The search covers 12 crystals of four elements and seeks a volume per atom of 16.54 Å³, within 0.40 Å³. Each step is one PBEsol calculation in the unnamed code. For all candidates, the mean atomic mass is already available:

```
candidate     structure  mean atomic mass (u)
NaNbSO2          P4/mmm                 35.99
ZrHfW2N4          I-4m2                 86.68
ScInGe2O7            C2                 37.91
Li2La2Si3O10     I4/mmm                 31.53
ScGa2InS6          Imm2                 49.16
Cs3Ti2CrF12        Amm2                 43.02
Al3Si5N9O          Pbcm                 20.19
ZrCr4Mo3N8           Cm                 43.69
LiCuAu2Se2        P-6m2                103.73
Bi4AsIO4           C2/m                110.17
La2AlGaO6           R-3                 47.05
Na2TlAgO2          I4mm                 65.04
```

Guide: among crystals of four elements, earlier results link a higher mean atomic mass with a larger volume per atom in most cases.

The first candidate is Bi4AsIO4. Its volume per atom comes out as 19.54 Å³.

The value exceeds the target, so the choice moves to a lower mean atomic mass. ZrHfW2N4 (86.68 u) gives 10.71 Å³.

A straight line through the last two results puts the target at a mean atomic mass of about 102.19 u. Of those left, LiCuAu2Se2 (103.73 u) is nearest and gives 16.41 Å³.

This is the crystal sought, and the search stops here after three runs.